## Searching among crystals of space group P3m1 for a given Debye temperature

This section searches 12 crystals of space group P3m1 for a crystal with a Debye temperature of 568.56 K, to within 20.00 K. Each candidate in turn is calculated in UPET with PET-OMAD-S. Each candidate has a mean nearest-neighbour distance known from earlier calculations. These values appear in the following table.

| candidate | mean nearest-neighbour distance (Å) |
|---|---|
| CdSiN2 | 1.833 |
| Cd6Te3Se2S | 2.664 |
| Si5Ge4Sn3 | 2.457 |
| Cu3Au3Sn5Bi | 2.677 |
| NbSiGeC | 2.095 |
| ZnCd2Te3 | 2.722 |
| Al3SbP2 | 2.411 |
| GaBN2 | 1.653 |
| Al4SbAs3 | 2.486 |
| Al6As5P | 2.434 |
| Ag2ICl | 2.619 |
| Ga3In3As2N4 | 2.169 |

For crystals of space group P3m1, earlier results link a larger mean nearest-neighbour distance to a lower Debye temperature in most cases. The choice of the next candidate follows this rule.

A first calculation, for ZnCd2Te3, yields a Debye temperature of 178.61 K.

Since the value falls short of the target, the search moves to NbSiGeC, whose mean nearest-neighbour distance of 2.095 Å is smaller. Its result is 405.55 K.

Below the target as it is, this result calls for a crystal with a smaller mean nearest-neighbour distance. The choice falls on CdSiN2, with 1.833 Å, which gives 493.40 K.

With the last value too low, GaBN2 is taken next, as its mean nearest-neighbour distance (1.653 Å) is smaller. The calculation yields 800.04 K.

In this case the search yields no crystal that meets the requirement. According to the calculations and the rule that directed the choice of candidates, the mean nearest-neighbour distance sought lies between 1.653 Å and 1.833 Å. None of the untried crystals has a value there. The closest of the results, 493.40 K, was obtained for CdSiN2 in the course of four runs.